Solving for share of Br replaced by S: the distance to the site's neighbours of Ba4GeBr4 (P-43m)

At which share of Br replaced by S does the distance to the site's neighbours of Ba4GeBr4 (P-43m) reach 2.9713 Å, within 0.0009 Å? PBEsol calculations in Quantum ESPRESSO answer this. Only 0, 6.25, 12.5 and 25 % are available as settings for the runs.

We begin with 12.5 %. The result is 2.9735 Å. This exceeds the target, and one point cannot tell the direction. A second run at 6.25 % gives 2.9751 Å. A straight line through the last two runs reaches the target at about 21.1 %. The nearest available setting, 25 %, gives 2.9713 Å. We accept this result, since it falls within the tolerance around the target 2.9713 Å. The search ends after three runs.